We want the pressure at which ZrN (rock salt) has a Fermi velocity of 10.608 ×10⁵ m/s, give or take 0.020 ×10⁵ m/s. To find it we run LDA calculations with FLEUR. Before any of this, the structures had been relaxed with a different method, PBEsol. Now, runs can be done at 0, 4, 8 and 16 GPa, but not at any other setting.

First we try 0 GPa. That gives 10.371 ×10⁵ m/s.

An extreme setting was tried first, and its value is too low. The search therefore moves to the remaining side, starting with 8 GPa, which yields 10.621 ×10⁵ m/s.

This lands close enough to 10.608 ×10⁵ m/s, so we are done after two runs.